Searching crystals of four elements for a target maximum zone-centre phonon frequency without LO shift

Among 11 crystals of four elements, we look for one with a maximum zone-centre phonon frequency without LO shift of 137.89 cm⁻¹ within 20.00 cm⁻¹. PET-MAD-S 1.6 calculations in UPET handle one candidate after the other.

Earlier calculations supply these values of the mean nearest-neighbour distance for the candidates:

| candidate | structure | mean nearest-neighbour distance (Å) |
|---|---|---|
| Y2Al3BN6 | Cm | 1.831 |
| SrLa4HgSe8 | I-4 | 2.975 |
| Ta2Nb2WC5 | R-3m | 2.217 |
| YPb2PS6 | Fm-3m | 2.497 |
| BaZrSeO2 | P4/mmm | 2.424 |
| PtPb3TeSe3 | P4/mmm | 2.964 |
| InBSbP | R3m | 2.188 |
| VHgPb3P4 | P-43m | 2.564 |
| PdPtSbAs | P3m1 | 2.674 |
| MgRu6As2P2 | Amm2 | 2.424 |
| Y2Sc5GaN8 | P4/mmm | 2.219 |

In earlier results, crystals of four elements whose mean nearest-neighbour distance is larger mostly show a maximum zone-centre phonon frequency without LO shift that is lower. The choice of candidates relies on this. Y2Sc5GaN8 comes first and gives a maximum zone-centre phonon frequency without LO shift of 642.12 cm⁻¹. To bring the value down, the next candidate is PdPtSbAs, with a larger mean nearest-neighbour distance of 2.674 Å. It gives 185.27 cm⁻¹. That is too high, so the next candidate has a larger mean nearest-neighbour distance: PtPb3TeSe3, at 2.964 Å. It gives 128.59 cm⁻¹. That matches the target of 137.89 cm⁻¹ within the tolerance, and the search ends after three runs.